Adjusting pressure to reach a target mean nearest-neighbour distance in SrSnPb2 (P4/mmm)

At which pressure does SrSnPb2 (P4/mmm) have a mean nearest-neighbour distance of 3.4865 Å, to within 0.0020 Å? Calculations with PBE+D3(BJ) in CP2K are used to answer this. At present, the calculations can be carried out at 0, 0.5, 1 and 1.5 GPa only.

Starting at 0 GPa, the calculation gives 3.4992 Å.

Our value at this stage is too high, and pressure usually brings the atoms closer together. The next setting is therefore 0.5 GPa, with a result of 3.4862 Å. This lies within the tolerance, so the search ends here.